The aim is to find the strain along a shortest lattice vector under uniaxial stress that brings the band gap of InSe (single layer) to 1.48 eV within 0.02 eV, using PBE calculations performed in CP2K 2026.2. The available runs are restricted to the settings 0, +1, +2 and +4 %.

The search starts at 0 %, where the result is 1.65 eV. Because the initial run was made at the extreme setting and its value was too high, the search could continue in one direction only. At +2 % the value is 1.48 eV. This meets the target within the tolerance, and the search is concluded.